Target: a band gap of 0.38 eV, within 0.06 eV. Candidates: 13 crystals that contain gallium. Each is calculated in turn with LDA in GPAW 26.7.0. Before these calculations, each structure was relaxed with PBE.

For every candidate the mean atomic mass is known in advance:

| candidate | structure | mean atomic mass (u) |
|---|---|---|
| Ga2Tl2Te3Se | Cmcm | 126.2 |
| AlGa2InO6 | Cm | 37.7 |
| Al2GaInSe6 | Cm | 71.2 |
| GaInP2 | Pmn2_1 | 61.6 |
| YAl3Ga2N6 | Cm | 32.8 |
| GaInSb2 | R3m | 107.0 |
| GaGeBiSe4 | I-4m2 | 95.3 |
| Ga3SbAs2 | Cm | 80.1 |
| ScGaCdC2 | P-4m2 | 50.2 |
| ScGaN2 | R-3m | 35.7 |
| GaTlBi2 | P4/mmm | 173.0 |
| YGa5N6 | P3m1 | 43.5 |
| Ga3In3SbAs5 | Pm | 87.5 |

Earlier results for crystals that contain gallium suggest that a higher mean atomic mass usually comes with a smaller band gap. The search uses this. The search starts with YGa5N6, which gives 1.59 eV. Since the value is too high, GaInSb2 is tried next for its higher mean atomic mass of 107.0 u. It gives 0.00 eV. A straight line through the last two results puts the target at a mean atomic mass of about 91.8 u. GaGeBiSe4 comes nearest among those left, at 95.3 u, and gives 0.00 eV. That is too low, so the next candidate has a lower mean atomic mass: Ga3SbAs2, at 80.1 u. It gives 0.00 eV. Too low. Next comes GaInP2, with a lower mean atomic mass of 61.6 u. Result: 0.59 eV. Linear estimate: a mean atomic mass of about 68.2 u. Nearest remaining candidate: Al2GaInSe6, at 71.2 u. Result: 0.36 eV. This crystal meets the target of 0.38 eV, and the search ends after six runs.